Finding the share of In replaced by Al that gives GaIn2Sb3 (Cc) a chosen lattice parameter b

What share of In replaced by Al brings the lattice parameter b of GaIn2Sb3 (Cc) to 7.82 Å? We accept anything within 0.02 Å and find it with PBE calculations in VASP. The list of possible settings is short: 0, 25, 50, 75 and 100 %. Nothing outside that list can be run.

At 25 %, our first calculation comes out at 7.85 Å. The result is too high, and we need a second point to know which way to move. At 75 % we get 7.68 Å.

Since the results at 25 % and 75 % fall on opposite sides of the target, we go to 50 %, between the two. That gives 7.76 Å. No setting hits the target here. The neighbours 25 % and 50 % bracket 7.82 Å, yet both miss by more than the tolerance. The nearest result comes from 25 %, at 7.85 Å, and a straight line between the two puts the crossing near 33 %.

Laid out in order, the runs look like this.

\begin{tabular}{lr}
\hline
share replaced (\%) & b (Å) \\
\hline
25 & 7.85 \\
75 & 7.68 \\
50 & 7.76 \\
\hline
\end{tabular}